Among 13 films that contain gallium, I looked for a surface energy of 1.41 J/m² to within 0.04 J/m², calculating one candidate at a time with MACE-MPA-0+D3(BJ) in MACE. Here is the mean nearest-neighbour distance of each candidate, as found in earlier calculations.

```
candidate	crystal structure	film	mean nearest-neighbour distance (Å)
Ga3In2As5(010)	Cm	8.2 Å	2.49
Al4GaP5(100)	Imm2	7.8 Å	2.32
ScGaO3(100)	C2/m	18.8 Å	1.90
Al2Ga3As5(11-20)	R3m	4.1 Å	2.43
Al2GaIn2As5(010)	Cm	8.3 Å	2.48
Ga4CdSb4S(11-20)	R3m	4.3 Å	2.55
Ga3B2SbAs4(11-20)	R3m	7.7 Å	2.26
AlGaO3(0001)	R-3	17.9 Å	1.87
ScAlGaN3(11-20)	P3m1	9.7 Å	1.91
InGaZnO4(11-20)	R3m	5.0 Å	1.95
Ga2SbP(100)	Pmn2_1	4.1 Å	2.40
GaPO4(100)	I-4	7.4 Å	1.60
Al4GaSb4P(11-20)	R3m	6.4 Å	2.54
```

Earlier results offer a useful hint for films that contain gallium. Those with a larger mean nearest-neighbour distance mostly have a lower surface energy, so I chose with that in mind.

The first candidate is Al4GaP5(100), and its surface energy comes out as 1.06 J/m². The result is below the target, so I picked ScAlGaN3(11-20), whose mean nearest-neighbour distance is smaller at 1.91 Å. It gives 1.79 J/m². The value is too high, so the next candidate has a larger mean nearest-neighbour distance: Ga3B2SbAs4(11-20), at 2.26 Å, giving 0.47 J/m². The linear estimate from the last two results is a mean nearest-neighbour distance of about 2.01 Å. InGaZnO4(11-20), with 1.95 Å, is nearest among those left and gives 1.37 J/m². So this is the crystal the search was meant to find.